Screening crystals of four elements by longitudinal speed of sound

We look for a crystal among 12 crystals of four elements whose longitudinal speed of sound is 4.86 km/s, within 0.20 km/s. The longitudinal speed of sound is calculated with MACE-MPA-0, using MACE, for one candidate after the other. We already have the mean atomic mass for all candidates, as listed below.

\begin{tabular}{lrr}
\hline
candidate & structure & mean atomic mass (u) \\
\hline
PtSi5SnC5 & P3m1 & 42.86 \\
CoNi3Cu2Sn2 & Pm & 74.94 \\
CaZnTeSe & P3m1 & 78.01 \\
In4Sb2AsP & Cm & 101.09 \\
ZrNbGe2O6 & Amm2 & 42.54 \\
Zr2HfCN2 & P3m1 & 66.83 \\
Na2NbBiO6 & R3 & 44.39 \\
LaAlGa2O6 & R3 & 40.13 \\
ZrNbSi2O8 & I-4m2 & 30.69 \\
ZnPbBi2O6 & R3 & 78.65 \\
LaScSi2O7 & C2 & 32.00 \\
TiGaFeCo & F-43m & 58.09 \\
\hline
\end{tabular}

The choice of candidate is guided by earlier results for crystals of four elements, in which a higher mean atomic mass mostly came with a lower longitudinal speed of sound.

A first calculation for LaAlGa2O6 gives 6.50 km/s. That is too high. Moving to a higher mean atomic mass, we take TiGaFeCo, whose mean atomic mass is 58.09 u. Its result is 6.31 km/s. Since the result is above the target, we look for a higher mean atomic mass. CaZnTeSe, at 78.01 u, gives 3.38 km/s. The linear estimate from the last two results is a mean atomic mass of about 67.95 u. The closest remaining candidate is Zr2HfCN2, with 66.83 u, and it yields 7.26 km/s. Drawing a straight line through the previous two points, the target should be near a mean atomic mass of 73.75 u. The nearest remaining candidate is CoNi3Cu2Sn2, at 74.94 u, which gives 4.78 km/s. With a result this close to 4.86 km/s, this crystal is the answer, found after five runs.